Finding a crystal with a specified formation energy among crystals that contain indium

The question is which of 16 crystals that contain indium has a formation energy of −1.5430 eV/atom, within 0.1000 eV/atom. The formation energy is calculated for one candidate at a time with LDA in CP2K.

The following table lists the previously calculated volume per atom of each candidate.

| candidate | structure | volume per atom (Å³) |
|---|---|---|
| Al2InB3N6 | P31m | 8.676 |
| In3P2N | I-4m2 | 21.282 |
| Ga2In3As5 | R3m | 25.470 |
| AlGaIn2As4 | P-4m2 | 24.801 |
| AlIn3Sb3P | R3m | 29.886 |
| ScAlIn2N4 | Pm | 13.504 |
| GaInAsP | R3m | 23.555 |
| Al3InO6 | R3 | 9.239 |
| Al2In2SbP3 | Amm2 | 24.272 |
| NaInSe2 | I4/mcm | 23.821 |
| AlGaInP3 | Imm2 | 21.433 |
| In4N3F3 | C2 | 13.770 |
| YScInN3 | I4mm | 12.478 |
| Al3InO6 | R-3 | 9.873 |
| Ga3InSb3As | P3m1 | 27.820 |
| Ga2InBiO6 | P-3m1 | 12.269 |

Among crystals that contain indium, volume per atom and formation energy mostly rise together according to earlier results. This trend was used to pick the next candidate. The first candidate is AlGaIn2As4, for which a formation energy of −0.2935 eV/atom is obtained. This is too high, so a crystal with a smaller volume per atom is taken next: In4N3F3, with a volume per atom of 13.770 Å³. It gives −1.0881 eV/atom. As the result is above the target, Al3InO6 (R-3) was chosen next for its smaller volume per atom (9.873 Å³). This gives −2.8548 eV/atom. The linear estimate based on the last two points gives a volume per atom of about 12.767 Å³. Among the candidates not yet calculated, YScInN3 is closest at 12.478 Å³. It gives −1.4740 eV/atom. This crystal is thus the one that was sought, found after four runs.